We seek the pressure that brings the lattice parameter a of In2Ag (R3m) to 3.41 Å, within 0.01 Å, using PBE calculations in VASP. Only the settings 0, 0.5, 1, 1.5 and 2 GPa are available for calculation.

First run, at 0 GPa: 3.43 Å. It is known that pressure usually shortens the lattice parameters. With the value too high, the search moves to 0.5 GPa, which gives 3.41 Å. This is close enough to the target, and the search ends here after two runs.